**Target density of ZrTa7C8 (I4/mmm): scan over biaxial strain in the (001) plane**

We searched for the biaxial strain in the (001) plane that brought the density of ZrTa7C8 (I4/mmm) to 12.80 g/cm³, within 0.05 g/cm³, using MACE-MPA-0 calculations in MACE 0.3.16. Calculations were possible only at -2.4, -1.2, 0, +1.2 and +2.4 %, so the search was restricted to these settings.

The search began with a run at 0 % and a result of 13.28 g/cm³. So far the value had been too high. It is established that stretching a crystal usually lowers its density, so +1.2 % was chosen for the next run, and it gave 13.04 g/cm³. A straight line through the last two runs reached the target at about +2.4 %. The nearest available setting was +2.4 %, which gave 12.81 g/cm³. This was within the tolerance, and the search ended there.